## Finding the right pressure for the density of states near the Fermi level of InNi2Sb (P2_1)

The density of states near the Fermi level of InNi2Sb (P2_1) should come to 0.45 states/eV per atom, within 0.01 states/eV per atom. The question is which pressure achieves this, and LDA (VWN) calculations in FLEUR settle it. The crystal structures were relaxed beforehand with PBEsol. Runs were possible at a fixed set of values, namely 0, 3, 6, 9 and 12 GPa.

The first run, at 0 GPa, gives 0.50 states/eV per atom. Starting at one end of the range gave a value above the target. The search can now only go in one direction. It continues with 3 GPa. The result there is 0.45 states/eV per atom. This result is close enough to the target of 0.45 states/eV per atom. The search is over after two runs.